Selecting from crystals of space group Fm-3m by Young's modulus

Calculations with PBEsol in VASP are used to find which of 10 crystals of space group Fm-3m has a Young's modulus of 59.68 GPa to within 5.00 GPa, treating one candidate at a time.

Earlier calculations provide the volume per atom for every candidate. These values are given in the following table.

| candidate | volume per atom (Å³) |
|---|---|
| K3Bi | 39.09 |
| Na3Bi | 27.33 |
| Cs3Bi | 48.56 |
| Ca6SiSnO2 | 21.08 |
| Na2ZnHgH6 | 10.94 |
| K2NaRhF6 | 14.53 |
| Ba2NaBrO6 | 13.55 |
| LiPd7 | 14.22 |
| Rb3Bi | 44.27 |
| Li3Bi | 18.34 |

Earlier results for crystals of space group Fm-3m show that those with a larger volume per atom mostly have a lower Young's modulus. This guides the choice of candidates.

Beginning with Cs3Bi, the calculation yields a Young's modulus of 12.94 GPa.

Since the value falls short of the target, the next candidate should have a smaller volume per atom. The calculation for K3Bi, whose volume per atom is 39.09 Å³, gives 17.36 GPa.

Because the result lies below the target, the choice falls on a crystal with a smaller volume per atom, namely Na3Bi (27.33 Å³). The calculated value is 25.94 GPa.

This is below the target, so a crystal with a smaller volume per atom is taken next. The choice is Li3Bi, whose volume per atom is 18.34 Å³, and it gives 55.85 GPa.

This satisfies the tolerance, so the crystal is the one sought. The search required four runs in total.